Finding a crystal with a given surface energy among films with (110) faces

Goal: among 13 films with (110) faces, find one whose surface energy is 0.446 J/m² within 0.090 J/m². Method: rev-vdW-DF2 calculations in CP2K 2026.2, one candidate after another.

From earlier calculations, the mean nearest-neighbour distance of every candidate is already known:

| candidate | crystal structure | film | mean nearest-neighbour distance (Å) |
|---|---|---|---|
| CaHg(110) | CsCl type | 15.8 Å | 3.242 |
| InP(110) | rock salt | 9.8 Å | 2.703 |
| MgO(110) | rock salt | 4.5 Å | 2.092 |
| Ti2AlCu(110) | Pmmm | 6.9 Å | 2.648 |
| TiNbGa2(110) | Pmmm | 9.1 Å | 2.739 |
| YSc2In2N5(110) | C2/m | 9.4 Å | 2.156 |
| WSiGe(110) | I4mm | 4.6 Å | 2.526 |
| CaCl2(110) | fluorite | 11.7 Å | 2.830 |
| W(110) | bcc | 11.2 Å | 2.695 |
| ZnTe(110) | zinc blende | 4.3 Å | 2.609 |
| Hf2CN(110) | P4/mmm | 6.8 Å | 2.231 |
| HfPdBi(110) | I4mm | 9.6 Å | 2.808 |
| HfTiN2(110) | P4/mmm | 6.6 Å | 2.132 |

To decide which candidate to try, we use what is known about films with (110) faces. Earlier results show that those with a larger mean nearest-neighbour distance mostly have a lower surface energy.

Starting with InP(110), we obtain 0.804 J/m². Too high. Following the rule of thumb, we pick CaCl2(110), with a larger mean nearest-neighbour distance of 2.830 Å. The result is 0.430 J/m². The result lies within the tolerance around the target, which makes this crystal the answer to the search.